The task in this entry is to find, among 11 crystals that contain platinum, one whose mean nearest-neighbour distance is 2.5061 Å within 0.0100 Å. Each candidate is calculated separately with PET-OMat-S in UPET. Known beforehand is the mean atomic mass of each candidate. It is listed here.

```json
[
  {"candidate": "Cu2PtW", "structure": "P4/mmm", "mean atomic mass (u)": 126.50},
  {"candidate": "Al6CoPtRu4", "structure": "P4/mmm", "mean atomic mass (u)": 68.35},
  {"candidate": "NaInPtPb", "structure": "F-43m", "mean atomic mass (u)": 135.02},
  {"candidate": "CoNi2Pt", "structure": "R-3m", "mean atomic mass (u)": 92.85},
  {"candidate": "SrPdPtAs2", "structure": "P4/nmm", "mean atomic mass (u)": 107.79},
  {"candidate": "Al6NiPt3Ru2", "structure": "Cm", "mean atomic mass (u)": 84.00},
  {"candidate": "VPd2PtSi4", "structure": "Pm", "mean atomic mass (u)": 71.40},
  {"candidate": "NiCu2PtSi4", "structure": "Pm", "mean atomic mass (u)": 61.65},
  {"candidate": "Fe3PtB2", "structure": "Fmm2", "mean atomic mass (u)": 64.04},
  {"candidate": "NiPtIr3Si5", "structure": "P4mm", "mean atomic mass (u)": 97.09},
  {"candidate": "Co3NiPdPt", "structure": "Pmm2", "mean atomic mass (u)": 89.50}
]
```

I choose candidates with the help of earlier results for crystals that contain platinum: in these, the mean atomic mass and the mean nearest-neighbour distance mostly rise together, so a higher mean atomic mass points to a larger mean nearest-neighbour distance.

Beginning with Fe3PtB2, I get 2.2132 Å. Too low. I therefore pick NiPtIr3Si5, whose mean atomic mass is higher at 97.09 u, and obtain 2.5677 Å. Drawing a straight line through the two latest results, I expect the target at a mean atomic mass of roughly 91.35 u. Among those left, CoNi2Pt, at 92.85 u, is nearest, and I obtain 2.5018 Å. This is the crystal I was looking for.